Here we search 16 point defects in crystals that contain germanium for one whose substitution energy comes to 6.07 eV within 0.30 eV. Calculations with PBE in Quantum ESPRESSO 7.5 are run for one candidate at a time. We begin with what earlier calculations tell us: the change in volume per atom of every candidate, shown in the table below.

| candidate | crystal structure | defect | change in volume (%) |
|---|---|---|---|
| Si5Ge | Imm2 | Mg-doped, cell of 30 atoms | 1.708 |
| SiGeN2O | Cm | Al-doped, cell of 30 atoms | 2.610 |
| Si3GeO8 | Cmmm | In-doped, cell of 24 atoms | 8.007 |
| CaLi4CdGe2 | R-3m | Sc-doped, cell of 32 atoms | −1.438 |
| Ge3N4 | P6_3/m | Si-doped, cell of 28 atoms | −1.495 |
| Si4Ge3C | P-43m | As-doped, cell of 32 atoms | 0.041 |
| GeO2 | P3_121 | N-doped, cell of 27 atoms | 0.441 |
| TiPdGe | P-62m | Al-doped, cell of 27 atoms | 0.205 |
| GeSnO4 | P2/c | Al-doped, cell of 24 atoms | 0.032 |
| Si2GeN4 | R3m | C-doped, cell of 28 atoms | 1.041 |
| Si3Ge3N8 | P31c | Sb-doped, cell of 28 atoms | 4.701 |
| Ru4Si3Ge | R3 | Mn-doped, cell of 32 atoms | −0.695 |
| SrGe2 | CdI2 type | Ca-doped, cell of 27 atoms | −0.944 |
| Si7Ge5 | P3m1 | P-doped, cell of 36 atoms | −0.239 |
| Ti4GeC3 | P-43m | P-doped, cell of 32 atoms | −0.761 |
| SiGeSn2 | R3m | Sb-doped, cell of 28 atoms | 0.340 |

Our choice was guided by earlier results for point defects in crystals that contain germanium, which show that those with a larger change in volume per atom mostly also have a higher substitution energy.

We start with N-doped GeO2. Its substitution energy is 4.52 eV.

This is too low, so we next take a crystal with a larger change in volume per atom: Mg-doped Si5Ge, whose change in volume per atom is 1.708 %. It gives 1.99 eV.

The result for Mg-doped Si5Ge moved away from the target, against the rule of thumb. So the change in volume per atom is not all that counts, and we continue the search. Since we are below the target, we look for a larger change in volume per atom. For Sb-doped Si3Ge3N8 it is 4.701 %, and the result is 6.18 eV.

This is the crystal we were looking for, so the search ends here after three runs.